Finding a crystal with a target band gap among crystals of space group Imma

Among 8 crystals of space group Imma, we look for one whose band gap comes to 0.885 eV, with a tolerance of 0.050 eV. We compute the band gap candidate by candidate, using LDA in CP2K. Before these calculations, we relax the crystal structures with PBE. For every candidate, the mean atomic mass is already known. The table shows these values.

```
candidate	mean atomic mass (u)
FeCo	57
AlInCdO4	45
MnAlInCo	64
GaInCdO4	52
Ge2SnN4	46
TiSnS4	49
MgAlGaO4	26
Mn2ZnO4	34
```

Among crystals of space group Imma, a higher mean atomic mass mostly goes with a smaller band gap, according to earlier results. This guides which candidate I pick next.

The search opens with MgAlGaO4, which gives 3.527 eV. This is above the target, so we pick a crystal with a higher mean atomic mass next: GaInCdO4, with a mean atomic mass of 52 u. It gives 0.859 eV. This matches 0.885 eV within the tolerance, so the search ends here after two runs.